Reaching a chosen mean nearest-neighbour distance in CsLaS2 (R-3m) by adjusting biaxial strain in the (11-20) plane

We want to find the biaxial strain in the (11-20) plane at which CsLaS2 (R-3m) attains a mean nearest-neighbour distance of 3.0475 Å, to within 0.0008 Å. This is done with a series of calculations using PBEsol in SIESTA. The calculations, however, can only be carried out at -0.8, 0, +0.8 and +1.6 %, and at no other settings.

At −0.8 %, the initial run gives a value of 3.0247 Å.

The result up to this point is too low. It is known that stretching a crystal usually moves its atoms apart, so the setting has to be shifted accordingly, and with 0 % the calculation gives 3.0450 Å.

The direction was correct but the step not large enough, so we continue to +0.8 %, which gives 3.0492 Å.

The search ends without a suitable setting. The results for the neighbouring settings 0 % and +0.8 % lie on either side of the target of 3.0475 Å, but neither falls within the tolerance. The closer of the two is +0.8 %, with 3.0492 Å, and a straight line between the two results would reach the target at about +0.48 %.

The following table brings together all of these runs and keeps them in the order in which they were made.

| strain (%) | mean nearest-neighbour distance (Å) |
|---|---|
| −0.8 | 3.0247 |
| 0 | 3.0450 |
| 0.8 | 3.0492 |